We looked for the thickness of a film with (10-10) faces at which Ti (P6/mmm) has a density of states near the Fermi level of 1.290 states/eV per atom, to within 0.030 states/eV per atom, using PBE in SIESTA. The possible settings were 6.6, 10.6, 14.5 and 18.5 Å, and runs were restricted to these.

A first run was made at 18.5 Å and gave 1.117 states/eV per atom. After the first run at the end of the range gave too low a value, the only settings left were on one side of it. We ran 14.5 Å next. The result was 1.185 states/eV per atom. The last step went the right way but not far enough, so the next run was at 10.6 Å, further on. It gave 1.299 states/eV per atom. This was within the tolerance, so the search ended after three runs.

The table below lists every run in the order it was carried out.

| thickness (Å) | DOS within 0.2 eV of the Fermi level (states/eV per atom) |
|---|---|
| 18.5 | 1.117 |
| 14.5 | 1.185 |
| 10.6 | 1.299 |